Calculations with PBE in GPAW 26.7.0 are run on one candidate at a time to find which of 9 crystals that contain palladium has a maximum atomic spin moment of 2.84 μB, within 0.04 μB. All structures were relaxed with PBEsol before these calculations. For each candidate, the density of states near the Fermi level from earlier calculations is as follows.

\begin{tabular}{lr}
\hline
candidate & DOS within 0.2 eV of the Fermi level (states/eV per atom) \\
\hline
Co3Pd (Fm-3m) & 1.03 \\
Fe2PdPt (Pmmm) & 0.63 \\
MnPdSi (P-62m) & 0.69 \\
Fe2Pd (Immm) & 0.90 \\
CoPdPt (P3m1) & 1.03 \\
FePd (R-3m) & 0.81 \\
Fe2Ni4PdPt (Pmmm) & 0.77 \\
Fe2Pd (I4/mmm) & 0.80 \\
Co3Pd (Cmmm) & 1.16 \\
\hline
\end{tabular}

Among crystals that contain palladium, a higher density of states near the Fermi level has mostly gone with a smaller maximum atomic spin moment in earlier results. The choice follows this.

1. Starting with Co3Pd (Fm-3m), the calculated maximum atomic spin moment is 1.91 μB.
2. As the value is below the target, Fe2PdPt is chosen next for its lower density of states near the Fermi level of 0.63 states/eV per atom. It yields 2.86 μB.

The search ends with this crystal, which meets the target after two runs.